Tuning the mean nearest-neighbour distance of Ga3AlN4 (Pm) by share of N replaced by As

For Ga3AlN4 (Pm), the share of N replaced by As is adjusted until the mean nearest-neighbour distance comes to 1.995 Å, within 0.030 Å. The mean nearest-neighbour distance is calculated with PBEsol in VASP. Runs are available only at 0, 25, 50, 75 and 100 %.

Run one is at 100 % and gives 2.451 Å. The starting setting was the most extreme one available. Its value exceeded the target. Settings on the far side do not exist, so the search moved the other way. With 75 %, the value is 2.190 Å. A straight line through the last two runs reaches the target at about 56 %. The nearest available setting is 50 %. It gives 2.073 Å. A linear estimate from the last two runs puts the target near 33 %. The closest setting is 25 %, which gives 1.999 Å. This value lies close enough to the target of 1.995 Å. The search is complete.